The question is which of 11 crystals of three elements has an effective electron mass within 0.030 mₑ of 0.283 mₑ. Calculations with MS2 in VASP 6.6.1 are made for one candidate after another. Each crystal structure had first been relaxed using PBEsol.

Earlier calculations give the minimum direct gap of every candidate. These values are collected in the table below.

| candidate | structure | minimum direct gap (eV) |
|---|---|---|
| SrSnF4 | R-3m | 3.956 |
| Mg4Ta2O9 | P-3c1 | 4.495 |
| NaTlO2 | R-3m | 0.862 |
| B2PN | P-4m2 | 0.784 |
| TiGe2O6 | C2 | 4.588 |
| B5As2P3 | R3m | 3.065 |
| Si3SnO8 | C2 | 3.924 |
| YTlBr4 | Cmmm | 3.139 |
| SnSiO4 | P6_3mc | 3.375 |
| Si3CO8 | C2 | 6.380 |
| SnSiO4 | P2 | 3.112 |

Earlier results for crystals of three elements show that those with a larger minimum direct gap mostly have a larger effective electron mass. This guides the choice of candidates. The first candidate, Mg4Ta2O9, gives 1.158 mₑ. The result is above the target. The next candidate, NaTlO2, has a smaller minimum direct gap of 0.862 eV and gives 0.232 mₑ. Since the result is too low, B5As2P3 is chosen next for its larger minimum direct gap of 3.065 eV. It yields 0.309 mₑ. This value is within the tolerance. The search thus ends after three runs with this crystal.